Finding the pressure that gives TiO2 (P6_3/mmc) a chosen minimum direct gap

For TiO2 (P6_3/mmc), a minimum direct gap of 4.152 eV is targeted, with a tolerance of 0.020 eV. The pressure is varied, and each setting is calculated with LAK in VASP. The available runs cover the settings 0, 2, 4, 6 and 8 GPa. No other setting can be run.

The search begins at 0 GPa, which gives 3.872 eV. The first run was made at an extreme setting. Its result was too low. This left only the settings on one side as candidates. The next choice was 2 GPa, which gave 3.966 eV. The last two runs suggest, by a linear estimate, a setting of about 6.0 GPa. The closest available one is 6 GPa. It gives 4.153 eV. The result meets the target of 4.152 eV within the tolerance. No further run is needed, and the search ends after three runs.